The aim is to establish, by PBEsol calculations in VASP 6.6.1, the strain along [001] under uniaxial stress at which the transverse strain of MgZn2SnO4 (P-42m) equals −0.685 % to within 0.070 %. Calculations can only be run at the following settings: -1.6, -0.8, +0.8 and +1.6 %.

Starting at −0.8 %, the value obtained is 0.325 %. Because a crystal that is stretched in one direction usually shrinks across it, a value that is too high points towards +0.8 %. That setting is run next and yields −0.324 %. A straight line through the last two runs reaches the target at about +1.69 %. The nearest available setting is +1.6 %, which gives −0.645 %. This is within tolerance of the target, so the search ends after three runs.